Tuning the transverse strain of Pt2SiGe (Pmn2_1) by strain along [010] under uniaxial stress

The question is at which strain along [010] under uniaxial stress the transverse strain of Pt2SiGe (Pmn2_1) reaches -0.409 %, within 0.060 %. Calculations with PET-OMat-S in UPET answer it. Runs are available only at -1.5, -0.75, +0.75 and +1.5 %.

The first setting is -0.75 %. It gives 0.353 %.

So far the result is too high. Because a crystal that is stretched in one direction usually shrinks across it, the search moved to +1.5 %. That run gave -0.518 %.

The runs at -0.75 % and +1.5 % lie on either side of the target. The next setting, +0.75 %, lies between them. The result is -0.236 %.

The result for +0.75 % lies on one side of -0.409 %, and the result for +1.5 % lies on the other. No setting lies between +0.75 % and +1.5 %. Neither result is close enough. The nearer result belongs to +1.5 % and is -0.518 %. A linear estimate for the target setting is about +1.21 %.